Task: find the biaxial strain in the (0001) plane at which the density of InSe (R3m) reaches 5.519 g/cm³, within 0.005 g/cm³. Each run calculates the density with PBE+D3(BJ) in VASP 6.6.1. Each run must use one of the following settings: -0.5, 0, +0.5 and +1 %.

Run 1 at 0 %: 5.486 g/cm³.

The value is too low, and stretching a crystal usually lowers its density. The next setting is therefore -0.5 %, with a result of 5.521 g/cm³.

This meets the target 5.519 g/cm³ within the tolerance. The search ends here, after two runs.

By interpolation, the setting for exactly 5.519 g/cm³ is about -0.471 %.